Locating a target density of states near the Fermi level among crystals that contain strontium

Calculations with revPBE in GPAW 26.7.0 are made for one candidate at a time, to find which of 10 crystals that contain strontium has a density of states near the Fermi level of 0.404 states/eV per atom within 0.030 states/eV per atom. The crystal structures had been relaxed beforehand with PBE. Values of the mean atomic mass are known for all candidates and are summarised below.

```
candidate           mean atomic mass (u)
Sr2TiNbO6 (I4/m)                   41.20
SrHfH6 (R-3m)                      34.02
Sr2HfFeO6 (Fm-3m)                  50.56
Sr2VO4 (I4/mmm)                    41.45
Sr2LaIn (Heusler)                 107.24
SrMg (CsCl type)                   55.96
Sr2LuIn (Heusler)                 116.26
Sr2CrO4 (I4/mmm)                   41.60
Sr2MoO4 (I4/mmm)                   47.88
Sr2TaBiO6 (P4/mmm)                 66.12
```

Among crystals that contain strontium, a higher density of states near the Fermi level is mostly seen where the mean atomic mass is higher, according to earlier results. This guides the selection.

For Sr2LaIn, taken first, the density of states near the Fermi level is found to be 1.566 states/eV per atom. As the value is too high, SrHfH6 is calculated next, its mean atomic mass being lower at 34.02 u. The result is 0.064 states/eV per atom. A straight line through the last two results places the target at a mean atomic mass of about 50.59 u. Of the remaining candidates, Sr2HfFeO6 comes nearest (50.56 u) and gives 0.381 states/eV per atom. Sr2HfFeO6 meets the target with 0.381 states/eV per atom, after three runs.